## A survey of crystals that contain niobium for a prescribed effective electron mass

To find a crystal with an effective electron mass of 0.878 mₑ, within 0.060 mₑ, among 12 crystals that contain niobium, the candidates are calculated successively with r2SCAN in VASP 6.6.1.

The minimum direct gap of each candidate is known from earlier calculations and is listed below.

```
candidate,minimum direct gap (eV)
Ta3NbO10 (Pmm2),2.9
KNbO3 (R3m),3.6
LuNbSiGeO8 (I-4m2),3.5
NbGaO4 (C2/m),4.3
NbPb2BiO6 (Pmm2),2.0
KNbSe3 (R3m),0.8
Rb2TaNbO6 (Fm-3m),2.1
NbRuBi (half-Heusler),1.7
NbPO5 (C2/c),3.4
NbInCS (R3m),0.9
KNbS3 (R3m),1.6
NbRuAs (half-Heusler),1.9
```

In earlier results for crystals that contain niobium, the minimum direct gap and the effective electron mass mostly rise together, those with a larger minimum direct gap having a larger effective electron mass. This serves as a guide to the choice. KNbSe3 is calculated first and gives 0.423 mₑ. Being too low, this value points to a crystal with a larger minimum direct gap. KNbS3, with 1.6 eV, is calculated next and gives 0.437 mₑ. To raise the result, the search moves to a larger minimum direct gap, selecting Rb2TaNbO6 (2.1 eV). The value obtained is 0.424 mₑ. The outcome for Rb2TaNbO6 runs against the guiding tendency and takes the value further from the target. The minimum direct gap is therefore an imperfect guide, and the search goes on. Being too low, this value points to a crystal with a larger minimum direct gap. Ta3NbO10, with 2.9 eV, is calculated next and gives 0.602 mₑ. A straight line through the last two results places the target at a minimum direct gap of about 4.1 eV. Of the remaining candidates, NbGaO4 comes closest, with 4.3 eV, and gives 1.765 mₑ. A linear estimate from the last two results suggests a minimum direct gap of roughly 3.2 eV. Among the candidates left, NbPO5 (3.4 eV) is nearest, and its calculation yields 0.901 mₑ. This crystal is therefore the one sought, and the search ends.